The question is which share of Se replaced by S brings the lattice parameter a of TaSe2 (CdI2 type) to 3.3286 Å, within 0.0050 Å. Calculations with PBE+D3(BJ) in GPAW 26.7.0 answer it. The set of possible settings is limited to 0, 25, 50, 75 and 100 %.

Starting at 50 % yields 3.3847 Å. The value exceeds the target. One run cannot show which way to go. A second run at 25 % gives 3.4081 Å.

The step increased the distance to the target. The search reverses to 75 %, which gives 3.3569 Å. Right direction, too small a step. The next setting is 100 %. It yields 3.3297 Å. This matches the target within the tolerance. The search ends here.

For reference, each run from the steps above is listed here in sequence.

```
share replaced (%)   a (Å)
50                  3.3847
25                  3.4081
75                  3.3569
100                 3.3297
```